Searching crystals that contain silicon for a chosen band gap

Which of 10 crystals that contain silicon has a band gap of 0.865 eV, within 0.200 eV? We calculate the band gap one candidate at a time with GLLB-SC in GPAW. A relaxation with PBE provides the crystal structures used here. For each candidate, the mean atomic mass is already known:

| candidate | mean atomic mass (u) |
|---|---|
| SiGeTeS3 (P1) | 54.1 |
| SiGe2Sn (I-42d) | 73.0 |
| SiGe5N8 (F-43m) | 35.9 |
| SnSiO4 (R-3m) | 35.1 |
| Si3Ge2 (Cm) | 45.9 |
| SiGe (Pmma) | 50.4 |
| HfSiO4 (I-4m2) | 45.1 |
| Si4SnC5 (I-4m2) | 29.1 |
| TiSi3O8 (P3) | 21.7 |
| SiGe (R3m) | 50.4 |

Earlier results for crystals that contain silicon show that those with a higher mean atomic mass mostly have a smaller band gap. We use this to guide the choice. We start with SiGe (Pmma), which gives 0.515 eV. The result falls short of the target. Next comes Si3Ge2, whose mean atomic mass is lower at 45.9 u, and it yields 0.885 eV. With this the target 0.865 eV is reached, and this crystal is our answer. The search uses two runs.